The band gap of 12 crystals that contain potassium is not yet known. One with 0.84 eV, within 0.08 eV, is wanted. They are calculated one at a time with PBEsol in GPAW 26.7.0. The geometries come from an earlier relaxation with PBE. For all candidates the mean atomic mass is known in advance.

| candidate | structure | mean atomic mass (u) |
|---|---|---|
| KCu4As2 | R-3m | 63.30 |
| KBiO3 | R-3 | 59.21 |
| KIr4O8 | I4/m | 72.00 |
| KLaPt2Sb2 | Pmm2 | 135.28 |
| KBiO3 | cubic perovskite | 59.21 |
| K3NaCr2O8 | P-3m1 | 26.59 |
| KNaTa2O6 | P4/mmm | 52.00 |
| K2ZrZnO4 | F-43m | 37.35 |
| K2HgO2 | I4/mmm | 62.16 |
| KCrSe2 | R-3m | 62.26 |
| K4SeS4 | P-43m | 40.40 |
| KZrCuS3 | Cmcm | 48.34 |

The candidates are crystals that contain potassium. In earlier results for such crystals, a higher mean atomic mass mostly went with a smaller band gap. This rule guides the search.

1. K2HgO2 goes first and gives 2.06 eV.
2. The value is too high. So the next pick is KCu4As2, whose mean atomic mass is higher, at 63.30 u. It gives 0.00 eV.
3. This is below the target. A candidate with a lower mean atomic mass is needed, and KCrSe2 (62.26 u) is chosen. It gives 0.82 eV.

This crystal matches the target. The search ends after three runs.